# Which of the crystals that contain aluminium has the wanted band gap?

Our aim was to find a candidate among 10 crystals that contain aluminium with a band gap within 0.100 eV of 4.826 eV. The calculations were done one crystal at a time in VASP 6.6.1 with LAK. Before these calculations, the crystal structures had been relaxed with PBEsol.

The known mean atomic mass values of the candidates are these:

```
candidate	structure	mean atomic mass (u)
AlGaSbAs	R3m	73.35
AlGaInSb3	P3m1	96.13
Zr2Al12WMo	Pmmm	49.13
LaAl2Ni	Cmmm	62.89
Al5GaN6	P31m	24.06
Al4SbAs2P	Amm2	51.31
YAlSe3	R32	70.56
Al6SbAs2P3	C2	43.87
TaAlO4	Cmmm	45.32
AlGa2As3N6	Cm	39.60
```

Earlier results for crystals that contain aluminium show that those with a higher mean atomic mass mostly have a smaller band gap. We used this to guide which candidate to try.

We started with AlGa2As3N6, which gives 1.529 eV. This is lower than we want, so we went to Al5GaN6, whose mean atomic mass of 24.06 u is lower. We get 4.866 eV. That is close enough, so this is the one.